Search for a target density among crystals that contain antimony

The search seeks, among 13 crystals that contain antimony, one with a density of 10.571 g/cm³ to within 0.100 g/cm³, calculating each candidate in turn with r2SCAN in the unnamed plane-wave code. Known values of mean atomic mass for the candidates are as follows.

| candidate | structure | mean atomic mass (u) |
|---|---|---|
| Ba10Al10InSb | Pmm2 | 85.44 |
| In6SbP5 | P3m1 | 80.46 |
| Al2SbP | P3m1 | 51.67 |
| Ga7Sb3As4 | R3m | 82.36 |
| LaInSb | I4_1md | 125.16 |
| SrCaSb | I4/mmm | 83.15 |
| Ga6SbAs2P3 | Pm | 65.24 |
| Ga2SbP | F-43m | 73.05 |
| GaSb | rock salt | 95.74 |
| Al2Ga2SbAs3 | Amm2 | 67.49 |
| Ga3Sb2As | Imm2 | 87.94 |
| PtSbAs | P2_13 | 130.59 |
| Ga6SbP5 | P3m1 | 57.91 |

For crystals that contain antimony, earlier results indicate that the density mostly rises with the mean atomic mass: a higher mean atomic mass usually means a higher density. This informs the selection.

Starting with Ga2SbP, the result is 4.965 g/cm³. Too low, so the search turns to a higher mean atomic mass, choosing LaInSb (125.16 u), which gives 6.653 g/cm³. Since the value is too low, PtSbAs follows, with its higher mean atomic mass of 130.59 u. The result is 10.604 g/cm³. This crystal meets the criterion, and the search concludes after three runs.